The task is to find the biaxial strain in the (001) plane at which SiGe3Sn2N8 (Pm) has a band gap of 1.16 eV. A result within 0.01 eV counts. We use PBE in Quantum ESPRESSO 7.5. We can only run the calculation at a fixed set of settings. These are -1, 0, +1 and +2 %.

First try: -1 %. This gives 1.25 eV.

The first run sat at the edge of the available settings. Its result was too high, so every remaining candidate lies on one side. We try +1 % and get 1.16 eV. The result lies within the tolerance. The search is over after two runs.